Searching crystals that contain phosphorus for a given maximum zone-centre phonon frequency without LO shift

Among 13 crystals that contain phosphorus, we look for one with a maximum zone-centre phonon frequency without LO shift of 394 cm⁻¹ ± 20 cm⁻¹. Candidates are calculated one by one with PBEsol in VASP 6.6.1. Earlier calculations give the volume per atom of each candidate:

| candidate | volume per atom (Å³) |
|---|---|
| NaBiPI (R3m) | 28.67 |
| B2PN (R3m) | 8.71 |
| Ta2WMoP4 (Pmm2) | 14.82 |
| Be2SiSnP4 (I-4) | 17.96 |
| In5SbP4 (R3m) | 27.13 |
| ScAlP2 (P3m1) | 22.94 |
| Al2In2BiP3 (Pm) | 25.37 |
| GaIn2AsP2 (Imm2) | 24.40 |
| AlGa3P4 (P3m1) | 20.19 |
| Al3PN2 (Cmc2_1) | 13.00 |
| GaInAsP (P-4m2) | 23.96 |
| SrCuP (P6_3/mmc) | 20.14 |
| AlIn2As2P (I-4m2) | 25.38 |

Earlier results for crystals that contain phosphorus show that those with a larger volume per atom mostly have a lower maximum zone-centre phonon frequency without LO shift. This guides the choice.

1. The first candidate is GaInAsP. Its maximum zone-centre phonon frequency without LO shift comes out as 339 cm⁻¹.
2. The result is below the target. A smaller volume per atom is needed, so ScAlP2 (22.94 Å³) comes next and gives 387 cm⁻¹.

The search is over: this is the crystal sought. Total: two runs.